Among 12 films that contain boron, which reaches an ionisation energy of 5.25 eV to within 0.05 eV? VASP calculations with HSE06, one candidate at a time, will tell. All crystal structures had been relaxed with r2SCAN before these calculations. Table: band gap of each candidate, from earlier calculations.

| candidate | crystal structure | film | band gap (eV) |
|---|---|---|---|
| B2Te5(100) | I4/m | 11.5 Å | 1.2 |
| Ga4BSb2As3(11-20) | R3m | 6.0 Å | 0.5 |
| B3AsP2(11-20) | P3m1 | 8.1 Å | 1.3 |
| AlBN2(010) | Pmc2_1 | 15.1 Å | 3.3 |
| BN(10-10) | wurtzite | 6.6 Å | 5.6 |
| CaPdBN(100) | P4/nmm | 9.3 Å | 0.3 |
| B5SbAs4(11-20) | R3m | 3.4 Å | 1.9 |
| B3P2N(100) | Imm2 | 6.0 Å | 1.9 |
| Zn2AgBO4(100) | I-42m | 7.1 Å | 2.1 |
| B5Sb2AsP2(11-20) | R3m | 6.9 Å | 1.0 |
| Ga2BAs3(11-20) | P3m1 | 3.9 Å | 2.4 |
| BSi2As(110) | I-42d | 3.6 Å | 0.7 |

Guide for the choice: in earlier results for films that contain boron, the ionisation energy was mostly higher where the band gap was larger.

The calculation for CaPdBN(100), the first candidate, yields 3.11 eV.

Below the target. Next is AlBN2(010), whose band gap is larger at 3.3 eV, with a result of 6.03 eV.

Linear estimate: band gap ≈ 2.5 eV. Closest remaining candidate: Ga2BAs3(11-20), at 2.4 eV. Result: 5.89 eV.

The result is above the target. We move to a smaller band gap and take B3AsP2(11-20) (1.3 eV), which gives 6.03 eV.

With B3AsP2(11-20) the result moved the wrong way, which shows that the band gap does not account for everything. Since that is too high, Ga4BSb2As3(11-20), with a smaller band gap of 0.5 eV, is next. Result: 5.24 eV.

This crystal is the one sought, and the search ends here.